The question here is simple: which biaxial strain in the (0001) plane gives SiC (P6_3mc) an in-plane stress of −9.55 GPa, to within 2.00 GPa? We answer it step by step with PBE calculations in GPAW. You cannot pick any setting you like, though. A run can be carried out at -3, -1.5, +1.5 and +3 % only.

Our first calculation is at +1.5 %. The result is 8.14 GPa.

So far the value is too high. Since more stretching needs more tensile stress, the next setting to try is −1.5 %, which gives −9.24 GPa.

This is near enough to −9.55 GPa, so we stop after two runs.